### Tuning the volume per atom of InBPN (P3m1) through the biaxial strain in the (0001) plane

I looked for the biaxial strain in the (0001) plane at which InBPN (P3m1) has a volume per atom of 13.340 Å³, within 0.030 Å³. The runs used PBEsol in VASP 6.6.1. We can only run it at -2.4, -1.6, -0.8 and 0 %.

First I tried 0 %. The result was 13.709 Å³.

The value so far is too high. We know that stretching a crystal usually gives it more volume. So I tried -0.8 % next. It gives 13.523 Å³.

From the last two runs, a linear estimate gives roughly -1.59 %. So I ran -1.6 %, the nearest setting. That gave 13.337 Å³.

This lies within the tolerance of the target. The search took three runs.